**Screening crystals with the rock-salt structure for a given bulk modulus**

Among 11 crystals with the rock-salt structure, one with a bulk modulus of 59.6 GPa, within 4.0 GPa, is sought. Calculations use LDA in CP2K, for one candidate at a time. The table below gives the mean nearest-neighbour distance of every candidate. These values come from earlier calculations.

| candidate | mean nearest-neighbour distance (Å) |
|---|---|
| LaAs | 3.038 |
| SnAs | 2.833 |
| GeS | 2.645 |
| GeSn | 2.829 |
| InC | 2.368 |
| ZrS | 2.560 |
| LaSb | 3.207 |
| GeSe | 2.760 |
| GeTe | 2.945 |
| NiS | 2.301 |
| LaP | 2.976 |

Earlier results for crystals with the rock-salt structure show that those with a larger mean nearest-neighbour distance mostly have a lower bulk modulus. This guides the choice of candidate.

The search begins with GeSe, which gives a bulk modulus of 70.2 GPa.

This is too high. So a crystal with a larger mean nearest-neighbour distance is next: GeSn, with a mean nearest-neighbour distance of 2.829 Å. It gives 66.9 GPa.

The last two results define a straight line. It meets the target at a mean nearest-neighbour distance of about 2.982 Å. LaP, at 2.976 Å, is nearest among those left. It yields 83.2 GPa.

For LaP, the value moved away from the target, contrary to the rule of thumb. The mean nearest-neighbour distance alone does not decide the result. We continue. Since the result is too high, LaSb comes next. Its mean nearest-neighbour distance of 3.207 Å is larger. The calculation gives 62.2 GPa.

This meets the target of 59.6 GPa, so the search ends here.